## Search over biaxial strain in the (001) plane for a given in-plane stress of ZnTl2GeSe4 (I-42m)

The aim is to find the biaxial strain in the (001) plane at which the in-plane stress of ZnTl2GeSe4 (I-42m) reaches −0.6 GPa, to within 0.1 GPa. This is answered with PBEsol calculations in GPAW. Calculations can be run only at the following settings: -2, -1, +1 and +2 %.

Run one is made at +1 % and gives 0.6 GPa. It is known that more stretching needs more tensile stress. With the present value too high, the search therefore moves to −1 %, which returns −0.6 GPa. This is within tolerance of the target, so the search ends here.